Tuning the minimum direct gap of HfO2 (P4_2/nmc) by biaxial strain in the (001) plane

Search for the biaxial strain in the (001) plane that brings the minimum direct gap of HfO2 (P4_2/nmc) to 4.605 eV, within 0.010 eV. The values are calculated with PBE in SIESTA. Runs can be made only at -0.75, 0, +0.75 and +1.5 %. Settings in between cannot be run.

A first calculation at +1.5 % yields 4.405 eV. The first run used a setting at one end of the range. Its result was too low. Only settings on one side remain. The next run uses 0 % and gives 4.642 eV. The target falls between the runs at 0 % and +1.5 %. Next: +0.75 %, with 4.577 eV. No setting meets the tolerance. 0 % and +0.75 % are neighbouring settings. The target 4.605 eV lies between their results, but neither result is close enough. The closer one is +0.75 %, with 4.577 eV. A straight line between the two results reaches the target at about +0.43 %.